### Search over the pressure for a target density in Mn2CoNi (Pmmm)

Objective: the pressure at which Mn2CoNi (Pmmm) has a density of 9.07 g/cm³, to within 0.02 g/cm³. Method: PBEsol as implemented in SIESTA. Calculations are available only at the following settings: 0, 4, 8 and 12 GPa.

An initial run at 12 GPa gives 9.38 g/cm³. The current value is too high. Since pressure raises the density, the next run uses 8 GPa and gives 9.25 g/cm³. Taking the last two results as linear gives about 2.5 GPa for the target. The nearest available setting is 4 GPa, with 9.08 g/cm³. The target of 9.07 g/cm³ is thus reached within tolerance after three runs.